## Search over biaxial strain in the (001) plane for a target density in ZrC (rock salt)

The target is a density of 6.59 g/cm³ for ZrC (rock salt), within 0.01 g/cm³. To find the biaxial strain in the (001) plane that gives it, runs with PBEsol in the unnamed code were made. Calculations can only be run at 0, +0.75, +1.5 and +2.25 %.

The search begins at 0 %, which gives 6.74 g/cm³. So far the value is too high. Since stretching a crystal usually lowers its density, the next setting lies on the side that corrects this, and +0.75 % gives 6.66 g/cm³. Drawing a straight line through the last two results puts the target near +1.41 %, so the next run is at +1.5 %. It gives 6.58 g/cm³. This lies within the tolerance, and the search ends here.